## Search over biaxial strain in the (001) plane for a chosen density of Sc2AlN3 (Immm)

This search looks for the biaxial strain in the (001) plane at which the density of Sc2AlN3 (Immm) hits 4.17 g/cm³ to within 0.01 g/cm³, using MS2 as implemented in VASP 6.6.1. Runs are possible only at -0.5, 0, +0.5 and +1 %.

A first calculation at 0 % yields 4.20 g/cm³. The value so far is too high. Since stretching a crystal usually lowers its density, the next setting to try is +1 %, which gives 4.13 g/cm³. A linear estimate from the last two runs points to about +0.43 %. We run at the closest available setting, +0.5 %, and get 4.17 g/cm³. This is close enough to the target of 4.17 g/cm³, and the search stops after three runs.